Calculations with PBEsol in the unnamed plane-wave code are performed on one candidate at a time to find which of 10 cadmium-doped crystals has a substitution energy of 1.32 eV, within 0.10 eV. Values of the distance to the site's neighbours are available from earlier calculations for all candidates and are collected in the table below.

```
candidate      crystal structure                      defect  mean distance to neighbours (Å)
Mg3Sc                 Cu3Au type  Cd-doped, cell of 32 atoms                             3.14
MnInO3                  P6_3/mmc  Cd-doped, cell of 30 atoms                             2.18
Ti2Al2NiCu2Ir              P-4m2  Cd-doped, cell of 32 atoms                             2.66
La2Zn2SbAsO2                P4mm  Cd-doped, cell of 32 atoms                             2.84
AlCo2Si2                   P-3m1  Cd-doped, cell of 45 atoms                             2.46
Nb2GaC                  P6_3/mmc  Cd-doped, cell of 32 atoms                             3.00
Mg3Sc2Ru                  P4/mmm  Cd-doped, cell of 54 atoms                             3.12
Ti3AlC                     Pm-3m  Cd-doped, cell of 35 atoms                             2.97
Mg2ZnO3                    P-3m1  Cd-doped, cell of 36 atoms                             2.21
ScN                    rock salt  Cd-doped, cell of 54 atoms                             2.36
```

Among cadmium-doped crystals, a larger distance to the site's neighbours has been found in earlier results to go mostly with a lower substitution energy, and the selection was guided accordingly.

For Cd-doped Mg3Sc, the first crystal calculated, the substitution energy comes out as -0.42 eV. The value is too low, and Cd-doped Ti2Al2NiCu2Ir, having a smaller distance to the site's neighbours of 2.66 Å, is therefore examined. It gives 1.26 eV. The target of 1.32 eV is reached within the tolerance, and the search was completed after two runs with this crystal.